## Computational screening of films with (001) faces by minimum direct gap

One at a time, 13 films with (001) faces are calculated with LDA in VASP 6.6.1 until one gives a minimum direct gap of 3.687 eV within 0.100 eV.

Earlier calculations give the mean nearest-neighbour distance of each candidate, as listed below.

```json
[
  {"candidate": "Sn2Pb3S5(001)", "crystal structure": "–", "film": "15 Å, Sn at the surface", "mean nearest-neighbour distance (Å)": 2.7477},
  {"candidate": "Ta2O5(001)", "crystal structure": "C2/m", "film": "6.9 Å", "mean nearest-neighbour distance (Å)": 1.9016},
  {"candidate": "BaCO3(001)", "crystal structure": "Pnma", "film": "13.3 Å", "mean nearest-neighbour distance (Å)": 1.5616},
  {"candidate": "SiO2(001)", "crystal structure": "P4_32_12", "film": "8.6 Å", "mean nearest-neighbour distance (Å)": 1.5856},
  {"candidate": "ScTaO4(001)", "crystal structure": "P2/c", "film": "5.1 Å", "mean nearest-neighbour distance (Å)": 1.8895},
  {"candidate": "MgO(001)", "crystal structure": "rock salt", "film": "12.5 Å", "mean nearest-neighbour distance (Å)": 2.0761},
  {"candidate": "ZnSnO3(001)", "crystal structure": "C2/m", "film": "11.6 Å", "mean nearest-neighbour distance (Å)": 1.9290},
  {"candidate": "HfO2(001)", "crystal structure": "rutile", "film": "6.4 Å", "mean nearest-neighbour distance (Å)": 1.9299},
  {"candidate": "LiF(001)", "crystal structure": "rock salt", "film": "17.6 Å", "mean nearest-neighbour distance (Å)": 1.9486},
  {"candidate": "BaSnPbO4(001)", "crystal structure": "–", "film": "13 Å, Pb at the surface", "mean nearest-neighbour distance (Å)": 2.2131},
  {"candidate": "CdS(001)", "crystal structure": "rock salt", "film": "10.8 Å", "mean nearest-neighbour distance (Å)": 2.6283},
  {"candidate": "ZrHfO4(001)", "crystal structure": "P2_1/c", "film": "10.7 Å", "mean nearest-neighbour distance (Å)": 1.9988},
  {"candidate": "LiBeAs(001)", "crystal structure": "P4/nmm", "film": "6.1 Å", "mean nearest-neighbour distance (Å)": 2.4316}
]
```

Within films with (001) faces, previous results link a larger mean nearest-neighbour distance mostly to a smaller minimum direct gap. The next candidate is chosen with this in mind. The first candidate, Ta2O5(001), gives a minimum direct gap of 2.564 eV. Since the value is too low, SiO2(001) is tried next, having a smaller mean nearest-neighbour distance of 1.5856 Å. It yields 3.663 eV. Since this agrees with the target of 3.687 eV, the search ends with this crystal.